Search over pressure for a chosen band gap of Ge2CO6 (C222)

PBE calculations in the unnamed plane-wave code are used to find the pressure at which Ge2CO6 (C222) has a band gap of 3.57 eV, to within 0.02 eV. Only the settings 0, 2.5, 5 and 7.5 GPa are open for runs.

Starting at 0 GPa, the result is 3.21 eV. The first run used a setting at one end of the available range, and its value came out too low. Only settings on one side remain, so the next run uses 2.5 GPa. It gives 3.37 eV. From a linear estimate, the target lies at about 5.6 GPa. Running the nearest setting, 5 GPa: 3.50 eV. A straight line through the last two runs reaches the target at about 6.3 GPa. Nearest available setting: 7.5 GPa, giving 3.58 eV. That is near enough to 3.57 eV, so the search ends after four runs.